For ZrSnTe4 (single layer), we look for the biaxial strain in its plane at which the work function equals 5.306 eV within a tolerance of 0.009 eV. The answer is found by running PBE calculations in the unnamed plane-wave code at several settings. The settings available for runs are -0.8, 0, +0.8 and +1.6 %, and each run uses exactly one of them.

A first calculation at 0 % returns 5.247 eV. The result is too low, but one run cannot show which way the setting should change, so the next calculation is done at +1.6 %. It gives 5.363 eV. Drawing a straight line through the two most recent results puts the target at about +0.81 %. The closest setting that can be used is +0.8 %, which gives 5.306 eV. The result falls within the tolerance around the target 5.306 eV, which ended the search after three runs.